The task is to find the thickness of a film with (010) faces at which the density of states near the Fermi level of NbW (Cmmm) reaches 1.09 states/eV per atom, within 0.02 states/eV per atom. Calculations with PBEsol in PySCF 2.15.1 answer this. The structures used here come from an earlier relaxation with PBE. Calculations are available only at 6.8, 11.4, 15.9 and 20.5 Å.

The first run is at 15.9 Å. It gives 0.80 states/eV per atom.

The result is too low. A single run cannot show the direction. The next run is at 11.4 Å, and it gives 0.88 states/eV per atom.

The last step went the right way but not far enough. The next run is at 6.8 Å, further on. It gives 1.08 states/eV per atom.

The target of 1.09 states/eV per atom is reached within the tolerance. The search ends after three runs.